To find the thickness of a film with (11-20) faces at which Mg2ZnO3 (P-3m1) had an electron affinity of 3.327 eV, within 0.020 eV, a series of PBE+D3 calculations was run in CP2K. The crystal structures had been relaxed with PBEsol before these calculations were made. Only the settings 4.5, 6, 7.5 and 9 Å were available for the runs.

A first run was made at 4.5 Å and gave 3.825 eV. Since the first run was at the limit of the range and gave too high a value, every remaining candidate lay on one side of it. The following run used 7.5 Å and returned 3.436 eV.

The last step had gone the right way but not far enough, so the next run was made further on, at 9 Å. It gave 3.340 eV. This was within the tolerance, and the search ended there.